## Selecting among crystals of 5 elements a crystal with a prescribed band gap

Using LDA in GPAW, the band gap is calculated for one candidate after another, in order to find which of 14 crystals of 5 elements reaches 1.83 eV within 0.10 eV. Before these calculations, the structures were relaxed with HSE06.

The following table gives the mean atomic mass of all candidates, as known beforehand.

| candidate | mean atomic mass (u) |
|---|---|
| Na2InH4BrO4 (P4/nmm) | 26 |
| KNaTaNbO6 (Pmmm) | 43 |
| ZnBeGeSnP4 (Ama2) | 49 |
| CdAg2SnTe3S (Cm) | 108 |
| MgCu2GeSe2S2 (C2) | 56 |
| Cu2AgC3S3N3 (Cm) | 34 |
| ZnCuAgSnSe4 (I-4) | 84 |
| ZnGa2CdCu2S6 (P1) | 53 |
| AlB2SbAsP (Cm) | 46 |
| Na2InH4ClO4 (P4/nmm) | 22 |
| Na2InH4IO4 (P4/nmm) | 30 |
| Zn4AlGaAg2Se8 (Amm2) | 75 |
| CdCuAgSiTe4 (I-4) | 103 |
| ZnCuAgSnSe4 (C2) | 84 |

Among crystals of 5 elements, the band gap has in earlier results mostly fallen as the mean atomic mass rises, and the search is guided accordingly.

1. The first candidate is Na2InH4ClO4, whose band gap comes out as 3.27 eV.
2. To lower the result, the search moves to a higher mean atomic mass: ZnGa2CdCu2S6, with 53 u, gives 0.30 eV.
3. The last two results suggest, by a linear estimate, a mean atomic mass of about 37 u. Cu2AgC3S3N3 is closest among those left, at 34 u. It yields 1.79 eV.

The result matches the target of 1.83 eV within the tolerance, so this crystal is the one looked for, found after three runs.